The aim here is a density of 7.72 g/cm³ for Bi3SbTe6 (R3m), to within 0.01 g/cm³, by adjusting the biaxial strain in the (0001) plane. Each trial is a calculation with PBE+D3(BJ) in VASP. Only the following settings can be computed: -2.4, -1.6, -0.8 and 0 %.

Starting at 0 %, the calculation returns 7.60 g/cm³. The value so far is too low. Since stretching a crystal usually lowers its density, the next setting to try is -0.8 %, on the side this points to. It gives 7.66 g/cm³. The last two points, joined by a straight line, suggest about -1.60 %. So the next run is at -1.6 %, the nearest setting, with a result of 7.72 g/cm³. The target of 7.72 g/cm³ has now been reached closely enough, and the search finishes after three runs.